Here's the question. At what biaxial strain in the (001) plane does the mean nearest-neighbour distance of Hf2N2O (C2/c) reach 2.065 Å, within 0.002 Å? We answer it with r2SCAN calculations in VASP. Runs are possible at -3, -2, -1 and 0 %. That's the full list.

Let's begin at 0 %. We get 2.077 Å. The last value was too high. We know stretching a crystal usually moves its atoms apart. That tells us the side to search. -1 % is next, and it gives 2.066 Å. That is close enough to 2.065 Å. The search is done after two runs.